The task is to find the biaxial strain in the (11-20) plane at which ThRu3Si2 (P6/mmm) has a density of states near the Fermi level of 0.642 states/eV per atom. A deviation of 0.007 states/eV per atom is allowed. Each run is a calculation with r2SCAN, done in the unnamed plane-wave code. A calculation is possible at 0, +1, +2 and +3 %, but at no other setting.

The first run is at 0 %. It gives 0.544 states/eV per atom. Since the first run sits at the end of the range and gives a value that is too low, only one direction is open. We try +2 %. This gives 0.642 states/eV per atom. That is within the tolerance, and no further run is needed.